### Finding a crystal with a chosen bulk modulus among crystals that contain iodine

The aim is to find, among 14 crystals that contain iodine, one with a bulk modulus of 55 GPa within 2 GPa. Candidates are calculated one at a time with MACE-MPA-0 in MACE.

The table below lists the mean nearest-neighbour distance for each candidate, taken from earlier calculations.

| candidate | structure | mean nearest-neighbour distance (Å) |
|---|---|---|
| In2ICl | P4/mmm | 3.3967 |
| Ag6IClO2 | P4/mmm | 2.4559 |
| CdBiS2I | C2/m | 2.6870 |
| Cs6I4O | R-3c | 3.2803 |
| Ca4SeCI2 | C2/m | 2.7749 |
| LiAg3I4 | C2/m | 3.0381 |
| CsSrI2Cl | P4/mmm | 3.3022 |
| CuRu2P2I2 | F-43m | 2.4020 |
| La6In8ICl | I4/m | 3.0397 |
| RbK3Sn2I12 | P1 | 3.0833 |
| Ni3Sn2IN | R3m | 2.1484 |
| BaZrPI | R3m | 2.8938 |
| CsSnI2Cl | P4/mmm | 3.2215 |
| NaYBiI | P4/mmm | 3.1679 |

Earlier results for crystals that contain iodine show that those with a larger mean nearest-neighbour distance mostly have a lower bulk modulus. This guides the choice of candidates. For the first candidate, In2ICl, the bulk modulus is found to be 18 GPa. The value lies below the target. The next candidate has a smaller mean nearest-neighbour distance: CdBiS2I, at 2.6870 Å, which gives 26 GPa. The result falls short of the target, so the search turns to a smaller mean nearest-neighbour distance. With Ni3Sn2IN, whose mean nearest-neighbour distance is 2.1484 Å, the value is 56 GPa. With the target at 55 GPa, this result is close enough, and the search concludes with this crystal.